Among 14 crystals that contain zinc, the task is to find one with an effective electron mass of 0.246 mₑ, within 0.010 mₑ. Candidates were run with PBEsol in VASP, one by one.

Earlier calculations give the following values of band gap for the candidates.

\begin{tabular}{lrr}
\hline
candidate & structure & band gap (eV) \\
\hline
Zn4CdTe5 & R3m & 0.89 \\
ZnS & zinc blende & 2.09 \\
Mg3Zn3Cd2Te8 & Cmm2 & 1.39 \\
HfZn2PbO6 & R3 & 1.50 \\
Ba2ZnGe2O7 & P-42\_1m & 3.08 \\
Zn3HgSe2S2 & P3m1 & 0.67 \\
ZnCu2GeS4 & Aem2 & 0.39 \\
Mg3ZnO4 & Pm-3m & 2.20 \\
Zn3Te2S & C222 & 1.03 \\
ZnBe3O4 & Amm2 & 3.53 \\
ZnPbSb4O12 & P-31m & 1.81 \\
MgZn3SeS3 & R3m & 1.58 \\
Mg2Zn2CdSe5 & R3m & 1.02 \\
MgZnAl4S8 & F-43m & 2.41 \\
\hline
\end{tabular}

Earlier results for crystals that contain zinc show that those with a larger band gap mostly have a larger effective electron mass. This guides the choice of the next candidate.

The search begins with Mg3Zn3Cd2Te8, which gives 0.111 mₑ. Since the value is too low, the next candidate should have a larger band gap. That is MgZnAl4S8, at 2.41 eV, and it yields 0.403 mₑ. Drawing a straight line through the two most recent results gives a band gap of roughly 1.86 eV. Among those left, ZnPbSb4O12 (1.81 eV) is nearest, and its result is 0.320 mₑ. The last two results, joined by a straight line, suggest a band gap of about 1.28 eV. The nearest candidate still available is HfZn2PbO6 at 1.50 eV. It gives 0.275 mₑ. The search aimed at 0.246 mₑ and ends here without a hit. The results so far, together with the rule used to choose candidates, put the band gap of the wanted crystal between 1.39 eV and 1.50 eV. No untried candidate lies in that window. Of the crystals computed, HfZn2PbO6 came closest, with 0.275 mₑ.